Among 12 crystals of space group Cm, I look for a mean nearest-neighbour distance of 2.59 Å within 0.03 Å. Each candidate is calculated in turn with PBEsol in VASP 6.6.1.

I use the known mean atomic mass of the candidates, given below, to guide the search.

| candidate | mean atomic mass (u) |
|---|---|
| Cd3Hg3Te5Se | 138.00 |
| Al2B2SbP3 | 36.28 |
| Ga3InSb3As | 95.52 |
| Mg6TeSe2S3 | 43.96 |
| GaB4P5 | 26.78 |
| Cd3HgTe2SeS | 113.01 |
| Li4Sb3Br3 | 63.28 |
| Ta3AlCo6Ir2 | 108.99 |
| AlGaIn3As5 | 81.58 |
| YSc3GaInN6 | 41.03 |
| Al3AgSn | 61.51 |
| GaIn2As2N | 77.20 |

Among crystals of space group Cm, a higher mean atomic mass has mostly gone with a larger mean nearest-neighbour distance in earlier results, and I rely on this to choose among the candidates.

1. I begin with YSc3GaInN6 and find a mean nearest-neighbour distance of 2.19 Å.
2. With the result below the target, I move to Ga3InSb3As, whose mean atomic mass of 95.52 u is higher. The calculation gives 2.58 Å.

This crystal matches the target of 2.59 Å within the tolerance, so it is the one I was looking for. The search took two runs.